The goal is the share of Ga replaced by Al that brings the mean nearest-neighbour distance of CaGa4O7 (C2/c) to 1.804 Å, with a tolerance of 0.002 Å. The runs use MACE-MPA-0+D3(BJ) in MACE 0.3.16. Only the settings 0, 25, 50, 87.5 and 100 % are available for runs.

The search begins at 50 %, with a result of 1.821 Å.

This is too high, and one run does not show which way to move, so the second run goes to 100 %. It gives 1.804 Å.

With the result inside the tolerance around the target of 1.804 Å, the search finishes after two runs.